The goal is a band gap of 1.965 eV, within 0.100 eV. There are 15 crystals that contain oxygen to choose from, and each is calculated with LDA+U in Quantum ESPRESSO only when needed.

Known from earlier calculations, the volume per atom of each candidate is given in the following table.

<table>
<tr><th>candidate</th><th>structure</th><th>volume per atom (Å³)</th></tr>
<tr><td>MgZnAl4O8</td><td>F-43m</td><td>9.2</td></tr>
<tr><td>Mg2SiO4</td><td>spinel</td><td>9.1</td></tr>
<tr><td>Mg3ZnO4</td><td>Pm-3m</td><td>9.1</td></tr>
<tr><td>Zn2SiO4</td><td>spinel</td><td>9.4</td></tr>
<tr><td>Ba2TiSiO6</td><td>Fm-3m</td><td>11.4</td></tr>
<tr><td>Ti2CO2</td><td>I-4m2</td><td>12.0</td></tr>
<tr><td>MgZnO2</td><td>Pmmn</td><td>9.2</td></tr>
<tr><td>MgZnO2</td><td>P4/mmm</td><td>9.2</td></tr>
<tr><td>TiGeO4</td><td>Cmmm</td><td>9.8</td></tr>
<tr><td>Mg5ZnO6</td><td>P-6m2</td><td>10.7</td></tr>
<tr><td>TiO2</td><td>I4_1/amd</td><td>11.2</td></tr>
<tr><td>ZrHfTi6O16</td><td>Pmmm</td><td>10.8</td></tr>
<tr><td>KLaTi2O6</td><td>Fm-3m</td><td>11.5</td></tr>
<tr><td>Mg5CdO6</td><td>P-6m2</td><td>11.6</td></tr>
<tr><td>MgZnO2</td><td>R-3m</td><td>9.2</td></tr>
</table>

For crystals that contain oxygen, the volume per atom and the band gap mostly move in opposite directions in earlier results, with a larger volume per atom going with a smaller band gap. The choice below follows this. We start with MgZnO2 (R-3m). Its band gap comes out as 3.087 eV. That is too high, so the next candidate should have a larger volume per atom: Mg5ZnO6, with 10.7 Å³. It gives 2.964 eV. With the value above the target, Mg5CdO6 is chosen for its larger volume per atom of 11.6 Å³. It yields 1.727 eV. A straight line through the last two results puts the target at a volume per atom of about 11.4 Å³. Among the candidates left, Ba2TiSiO6 comes nearest (11.4 Å³), and it gives 2.559 eV. Drawing a straight line through the last two results gives a volume per atom of about 11.5 Å³. The closest remaining candidate is KLaTi2O6, at 11.5 Å³, which gives 2.012 eV. That is within the tolerance, so this crystal is the answer, found after five runs.